### Share of As replaced by P as a handle on the longitudinal speed of sound of GaAlAs2 (P-4m2)

Task: find the share of As replaced by P at which the longitudinal speed of sound of GaAlAs2 (P-4m2) reaches 5.610 km/s, within 0.080 km/s. Each trial is a GFN1-xTB calculation in tblite 0.8.0. The settings that can be run are 0, 25, 50, 75 and 100 %, and nothing in between.

Starting at 0 %, the result is 4.732 km/s. Since the starting setting was an extreme one and its result came out too low, the search can only move in one direction. Trying 50 % gives 5.406 km/s.

A straight line through the last two runs reaches the target at about 65 %. The nearest available setting is 75 %, which gives 5.639 km/s. Since this is within the tolerance, no further runs are needed. In total the search took three runs.